The question is which of 13 crystals of space group I-4 that contain oxygen has a static permittivity of 9.7. A tolerance of 0.9 is allowed. Each candidate is calculated one at a time with PBEsol in VASP 6.6.1. The band gap of every candidate is known from earlier calculations. It is shown below.

```
candidate  band gap (eV)
BeSeO4               4.1
LuYV2O8              2.6
ZnSO4                4.6
BeSO4                7.0
LiAlGeO4             4.0
YScV2O8              2.4
BaW2PbO8             3.6
LiPbBO4              1.4
AlPO4                5.7
BeTeO4               2.7
Zr2GeSnO8            3.5
WMoPb2O8             2.7
ZrTiGe2O8            2.7
```

We limit the rule to crystals of space group I-4 that contain oxygen. For these, earlier results show that a larger band gap mostly means a lower static permittivity. The next candidate is chosen accordingly.

The search begins with BeSeO4. It gives 5.0. The value is too low. We choose Zr2GeSnO8, whose band gap is smaller, at 3.5 eV. It returns 32.4. The linear estimate from the last two results is a band gap of about 4.0 eV. The closest remaining candidate is LiAlGeO4, with 4.0 eV. Its result is 5.9. Draw a straight line through the last two points. It meets the target near a band gap of 3.9 eV. BaW2PbO8 is closest, at 3.6 eV, and yields 20.7. Final step: no candidate qualifies. The results so far call for a band gap between 3.6 eV and 4.0 eV. The search rule points to the same range. None of the candidates not yet tried lies there. Of all four runs, the closest result was 5.9, for LiAlGeO4.